## Searching among crystals of space group P4/mmm for a chosen density

To find which of 16 crystals of space group P4/mmm reaches a density of 13.143 g/cm³ within 0.400 g/cm³, candidates are calculated in turn with CHGNet 0.3.0 in the chgnet package.

The mean atomic mass is already known for each candidate and is listed in the following table.

```
candidate  mean atomic mass (u)
NbO2F                        36
ScAlN2                       25
VO2F                         25
CaCdO2                       46
YAl2InAs4                    70
ZrNbCN                       53
LuNbPb2O6                    78
TaCo6W                       90
NiRu                         80
TaO2F                        58
ScInN2                       47
SrTiFe2O6                    34
NbFePb2O6                    66
GaAlN2                       31
TiRh2W                      109
Hf2CN                        96
```

The search is guided by a trend seen in earlier results for crystals of space group P4/mmm, where a higher mean atomic mass mostly comes with a higher density.

For ZrNbCN, the first candidate, the result is 7.317 g/cm³. The result lies below the target, so the next choice is Hf2CN, with a higher mean atomic mass of 96 u. This gives 13.150 g/cm³. This crystal is therefore the one that was looked for, and the search ends here.